The aim was to find, among 9 crystals of four elements, a crystal whose effective hole mass equals 0.355 mₑ to within 0.030 mₑ. Each candidate was calculated in turn using PBEsol in VASP. For reference, the previously calculated band gap of each candidate is given in the table.

```
candidate    structure  band gap (eV)
Cd4Pb2Se3S3       P3m1          0.973
Tl3SeO4F        I4/mcm          2.680
Cd8Te6SeS        F-43m          0.495
AlGaHgTe4          I-4          1.097
Mg2Cd4Te5Se         Cm          0.983
Sr2TiSnO6         P4/m          2.603
Zr2GeSnO8         Cmm2          2.492
Mg2BeCd4Se7        R3m          0.962
Al2GaBN4           I-4          2.990
```

In previous work on crystals of four elements, crystals with a larger band gap were found for the most part to have a larger effective hole mass. This observation informed the order in which candidates were examined.

Cd8Te6SeS was calculated first, with an effective hole mass of 0.133 mₑ. Since the value was too low, Mg2BeCd4Se7 was calculated next, its band gap of 0.962 eV being larger. The result was 0.343 mₑ. This crystal thus satisfies the target of 0.355 mₑ and concludes the search.